The lattice parameter a of VC (rock salt) is to reach 4.138 Å, within 0.001 Å, by choice of the share of V replaced by Ti. Runs use GFN1-xTB in tblite. The available settings are limited to 0, 6.25, 12.5 and 25 %.

First run at 12.5 %: 4.130 Å. This is too low, and one run does not show which way to go. A second run at 25 % gives 4.138 Å. This meets the target within the tolerance. The search ends after two runs.